At which share of Se replaced by P does the transverse speed of sound of LaSe (rock salt) reach 2.71 km/s, within 0.03 km/s? Calculations with PBEsol in VASP answer this. Only a discrete set of settings can be examined here, namely 0, 25, 50, 75 and 100 %.

A first calculation at 75 % yields 2.87 km/s.

Since the value is too high and a single run gives no direction, a further run follows at 25 %. It gives 2.55 km/s.

A straight line through the last two points meets the target at about 50 %. The nearest available setting, 50 %, yields 2.72 km/s.

This lies within the tolerance of the target, so the search ends after three runs.